### A search of films with (11-20) faces for a prescribed surface energy

Among 9 films with (11-20) faces, one is sought whose surface energy equals 0.345 J/m² to within 0.030 J/m². Candidates are calculated in turn with PET-OMAD-S, using UPET. Earlier calculations provide the mean nearest-neighbour distance for every candidate. These values are given in the following table.

```
candidate       crystal structure    film  mean nearest-neighbour distance (Å)
Al3BAs4(11-20)                R3m   3.8 Å                                2.253
AlB2(11-20)                P6/mmm  12.0 Å                                1.924
Li5Mg(11-20)                P-6m2   4.6 Å                                2.950
BaSn5(11-20)               P6/mmm   5.3 Å                                3.105
Al3As2P(11-20)               P3m1   9.9 Å                                2.389
InSb(11-20)              wurtzite   6.9 Å                                2.805
Si7Pb(11-20)                  R3m   9.9 Å                                2.380
TaPbSe2(11-20)              P-6m2   3.4 Å                                2.630
In2SbN(11-20)                 R3m   5.8 Å                                2.305
```

The choice follows a trend seen in earlier results for films with (11-20) faces, in which a larger mean nearest-neighbour distance mostly goes with a lower surface energy. For Li5Mg(11-20), the first candidate, the calculation yields 0.517 J/m². As the result exceeds the target, the next candidate should have a larger mean nearest-neighbour distance. BaSn5(11-20), with 3.105 Å, gives 0.354 J/m². The search thus ends with this crystal, whose value matches the target of 0.345 J/m² within the tolerance.